Among 11 crystals of two elements, the task is to find one with a linear thermal expansion coefficient at 300 K of 7.45 ×10⁻⁶/K, within 0.90 ×10⁻⁶/K. Candidates were run with PBEsol in Quantum ESPRESSO, one by one. The Debye temperature of each candidate is known from earlier calculations and listed below.

```
candidate           elastic Debye temperature (K)
CdAu3 (Cu3Au type)                          155.2
LaB6 (Pm-3m)                                803.8
TiAs (NiAs type)                            437.5
NiAs (NiAs type)                            357.0
TiS (NiAs type)                             644.9
RuP4 (P2_1/c)                               624.2
Ca2Si (Pnma)                                353.1
HfAl3 (Cu3Au type)                          421.4
PtSb2 (Pa-3)                                281.8
PbCl2 (fluorite)                            168.3
AgBr (rock salt)                            148.3
```

The choice is guided by earlier results for crystals of two elements. In these, crystals with a higher Debye temperature mostly have a smaller linear thermal expansion coefficient at 300 K.

A first calculation for Ca2Si yields a linear thermal expansion coefficient at 300 K of 15.28 ×10⁻⁶/K. The result lies above the target. We therefore moved to a higher Debye temperature and tried RuP4 (624.2 K), which gives 5.14 ×10⁻⁶/K. Since the value is too low, the next candidate should have a lower Debye temperature. That is TiAs, at 437.5 K, and it yields 8.04 ×10⁻⁶/K. This crystal meets the target of 7.45 ×10⁻⁶/K and is the one we wanted. The search took three runs.